### A survey of crystals of space group R-3m for a chosen basal-plane thermal expansion coefficient at 300 K

To find which of 12 crystals of space group R-3m reaches a basal-plane thermal expansion coefficient at 300 K of 29.8 ×10⁻⁶/K within 0.9 ×10⁻⁶/K, the candidates are calculated one after another with UPET at the PET-OMAD-S level.

For each of the candidates, the bulk modulus has already been calculated in earlier work, and these values are collected in the table below.

```
candidate  bulk modulus (GPa)
TiTaC2                    261
Li3Al2                     38
LuTlS2                     50
ScGaIn2N4                 188
AlNi                      137
ZrTiN2                    242
CdGeN2                    183
Sr2NCl                     51
MgCdSe2                    66
Li3In2                     33
Y2ScAlN4                  184
PbSnS2                     54
```

For crystals of space group R-3m, earlier results show that the bulk modulus and the basal-plane thermal expansion coefficient at 300 K mostly move in opposite directions, with a higher bulk modulus usually coinciding with a smaller basal-plane thermal expansion coefficient at 300 K, and the search made use of this.

The search starts with ZrTiN2, for which the calculation gives 8.1 ×10⁻⁶/K. As the result falls short of the target, the search turns to a crystal with a lower bulk modulus, namely Li3In2 (33 GPa), and obtains 29.4 ×10⁻⁶/K. As this result meets the target within the tolerance, this crystal is the one being looked for, and the search was complete after two runs.